Here we search for the biaxial strain in its plane that gives CrSbS3 (single layer) a film height of 6.42 Å, within 0.02 Å, using PBEsol in GPAW. Keep in mind that runs can be done at -2.4, -1.2, 0, +1.2 and +2.4 % and nowhere in between.

The first run, at -1.2 %, gives 6.33 Å.
That is too low, and one run does not show which way to go, so we try -2.4 %. It gives 6.42 Å.
That is close enough to the target of 6.42 Å, and we are done after two runs.